# What biaxial strain in the (10-10) plane gives SiO2 (P6_222) the volume per atom we want?

At which biaxial strain in the (10-10) plane does the volume per atom of SiO2 (P6_222) reach 13.79 Å³, give or take 0.04 Å³? Calculations with BKS in LAMMPS can answer that. The choice is limited to the settings that can actually be calculated, namely -3, -1.5, 0, +1.5 and +3 %.

We start at +3 % and get 14.14 Å³. The value so far is too high. Since stretching a crystal usually gives it more volume, the next setting to try is +1.5 %, which gives 13.98 Å³. Drawing a straight line through the last two results puts the target near −0.3 %. We take 0 %, the closest setting on offer, and get 13.81 Å³. That is within the tolerance, so the search ends here after three runs.